At what biaxial strain in the (001) plane does the volume per atom of Ge2SnTe2Se (Imm2) reach 29.8 Å³, within 0.1 Å³? Calculations with PBE in VASP answer this. Runs are available only at 0, +1.2, +2.4 and +3.6 %.

The first run, at 0 %, gives 28.4 Å³. So far the result is too low. Since stretching a crystal usually gives it more volume, the search moves to +1.2 %. The value there is 28.8 Å³. By a straight line through the last two results, the target lies at about +4.2 %. +3.6 % is the nearest setting that can be used. It gives 29.7 Å³. That is within the allowed distance from 29.8 Å³. The search is complete.